The question was which of 10 crystals that contain lithium had an effective hole mass of 3.14 mₑ, within 0.10 mₑ. It was answered by PBEsol calculations in VASP 6.6.1, one candidate after another.

For each candidate, the band gap from earlier calculations is given here.

| candidate | structure | band gap (eV) |
|---|---|---|
| BaLiAs | P6_3/mmc | 0.8 |
| Li3PO4 | Pmn2_1 | 6.0 |
| LiTa2AgO6 | R32 | 1.9 |
| Li4Si2PN3 | Amm2 | 0.5 |
| NaLi2As | Heusler | 1.1 |
| LiPb2BiO6 | R3 | 0.8 |
| Li2SnS3 | Cmc2_1 | 2.2 |
| K7LiS4 | P-43m | 2.3 |
| Li2GeSnN2O2 | Pc | 2.2 |
| Li4AsCl | R-3m | 0.3 |

For crystals that contain lithium, earlier results indicated that the effective hole mass is mostly larger where the band gap is larger. This was used to pick candidates.

The search started from Li2SnS3, which gave 0.70 mₑ. To raise the value, a larger band gap was needed. Li3PO4, with a band gap of 6.0 eV, came next and gave 3.13 mₑ. The search ended here, since this crystal was the one being looked for.